### Crystals of space group Cm screened for a target effective electron mass

Among 9 crystals of space group Cm, which one has an effective electron mass of 0.37 mₑ, within 0.01 mₑ? To answer this, we calculate the effective electron mass with TASK in GPAW 26.7.0, one candidate after another. Each structure had first been relaxed with a different method, PBEsol. Each candidate's band gap is available from earlier calculations. These values appear in the table that follows.

| candidate | band gap (eV) |
|---|---|
| AlGa3O6 | 4.5 |
| Au2HgSiTe3S | 0.6 |
| ZnCd3Te4 | 2.1 |
| Mg3ZnTe4 | 3.1 |
| ScAlGaInO6 | 4.8 |
| MgZnCd2Te4 | 2.4 |
| Mg4TeS3 | 4.1 |
| Zn4TeS3 | 2.3 |
| Cu2HgSiTe3S | 0.5 |

For crystals of space group Cm, earlier results indicate that the band gap and the effective electron mass tend to rise together. This informs which candidate to try.

We begin with ZnCd3Te4. The result is 0.14 mₑ. Too low. We move to a larger band gap and select ScAlGaInO6, with 4.8 eV. There the value is 0.42 mₑ. The value is too high. A smaller band gap is called for, so Mg4TeS3 comes next (4.1 eV). The result is 0.37 mₑ. The result matches the target of 0.37 mₑ. This crystal is the one sought.